Our aim was to locate the pressure at which MoSi2 (I4/mmm) has a basal-plane phonon-limited resistivity at 300 K of 13.20 μΩ cm, allowing a deviation of 0.20 μΩ cm, and we did this through a series of r2SCAN calculations in the unnamed code. Only the settings 0, 3, 6, 9 and 12 GPa were available for runs, and no values between them have been computed.

The first run, at 9 GPa, gave 13.75 μΩ cm. The result lay too high. To learn which way to move, we ran a second calculation at 12 GPa, giving 13.16 μΩ cm.

The target of 13.20 μΩ cm is therefore met at 12 GPa, where the value is 13.16 μΩ cm, and two runs were needed to get there. An interpolation between the runs puts the setting for exactly 13.20 μΩ cm at roughly 11.80 GPa.